### Search among crystals that contain mercury for a set formation energy

This entry records a search among 13 crystals that contain mercury for one with a formation energy of -0.512 eV/atom, within 0.020 eV/atom. Candidates are calculated one after another with PBEsol, using VASP 6.6.1. The table below gives the known mean atomic mass of every candidate.

\begin{tabular}{lrr}
\hline
candidate & structure & mean atomic mass (u) \\
\hline
NaLiHgTe2 & P-4m2 & 97 \\
Cr2HgS4 & spinel & 62 \\
Cd3Hg3SeS5 & Cm & 98 \\
ZnHgSe2 & Pmn2\_1 & 106 \\
Mg2CuHg3O6 & C2/m & 67 \\
Cd3Hg3Te4S2 & Pm & 126 \\
Hg6Te5Se & Cm & 160 \\
Hg2BiI & P3m1 & 184 \\
ZnHg2SeS2 & Imm2 & 102 \\
ZnCd3HgSe5 & Cm & 100 \\
CdHgPbTe2Se & Cm & 142 \\
LuHgSn & half-Heusler & 165 \\
HgGeN2 & P3m1 & 75 \\
\hline
\end{tabular}

For crystals that contain mercury, previous results suggest that the formation energy is mostly higher when the mean atomic mass is higher, and the candidates are chosen with this in mind. The first candidate is ZnHgSe2, with a formation energy of -0.417 eV/atom. This is too high, so a crystal with a lower mean atomic mass is tried next: NaLiHgTe2, whose mean atomic mass is 97 u. It gives -0.514 eV/atom. With this result the crystal sought has been found, and the search ends.